## Screening crystals that contain aluminium for a target formation energy

Goal: among 11 crystals that contain aluminium, find one with a formation energy of −1.9565 eV/atom within 0.0700 eV/atom. Each candidate is calculated in turn with LDA using VASP.

From earlier calculations, each candidate has a known mean nearest-neighbour distance:

<table>
<tr><th>candidate</th><th>mean nearest-neighbour distance (Å)</th></tr>
<tr><td>Al2In2SbAs3 (R3m)</td><td>2.53</td></tr>
<tr><td>Y2MnAlO6 (P4/mmm)</td><td>1.98</td></tr>
<tr><td>Al2GaInS6 (R3)</td><td>2.38</td></tr>
<tr><td>Al2PdRu (P4/mmm)</td><td>2.56</td></tr>
<tr><td>CsYAl8 (C2/m)</td><td>2.74</td></tr>
<tr><td>NbAlCo6 (P4/mmm)</td><td>2.45</td></tr>
<tr><td>Na2AlAuCl6 (P4/mmm)</td><td>2.49</td></tr>
<tr><td>AlOs2Mo (Heusler)</td><td>2.63</td></tr>
<tr><td>Al4PN3 (P-43m)</td><td>1.98</td></tr>
<tr><td>Sc3Al2N5 (Immm)</td><td>2.11</td></tr>
<tr><td>YAl3N4 (I4/mmm)</td><td>2.01</td></tr>
</table>

Among crystals that contain aluminium, earlier results show that a larger mean nearest-neighbour distance mostly goes with a higher formation energy, and the choice follows this.

For Al2GaInS6, the first candidate, the formation energy is −0.9283 eV/atom. With the value too high, Sc3Al2N5 is tried next for its smaller mean nearest-neighbour distance of 2.11 Å. Result: −1.9100 eV/atom. This crystal is the one sought, matching −1.9565 eV/atom. The search ends after two runs.